The aim is to find, among 10 crystals of space group P4mm that contain phosphorus, one with a minimum optical phonon frequency of 137.03 cm⁻¹, within 4.00 cm⁻¹. Candidates are calculated one by one with MACE-MPA-0 in MACE. Each candidate's mean atomic mass, known beforehand, is given below.

```
candidate  mean atomic mass (u)
Ba2ZrHfP4                    84
LaB5P                        32
Cu4AsP                       60
K2Ca2AsP                     44
Li2Fe2AsP                    39
BaPd2SbP                    101
Ta4PBr                      139
KTi2PC                       36
Mn2Cd2AsP                    73
BaNi2AsP                     72
```

The choice is guided by earlier results for crystals of space group P4mm that contain phosphorus: where the mean atomic mass is higher, the minimum optical phonon frequency is mostly lower.

For Mn2Cd2AsP, the first candidate, the minimum optical phonon frequency comes out as 66.16 cm⁻¹. Since the value is too low, LaB5P is tried next for its lower mean atomic mass of 32 u. It gives 154.33 cm⁻¹. A linear estimate from the last two results gives a mean atomic mass of about 40 u. The closest remaining candidate is Li2Fe2AsP, with 39 u. It gives 138.45 cm⁻¹. This crystal meets the target of 137.03 cm⁻¹, and the search ends after three runs.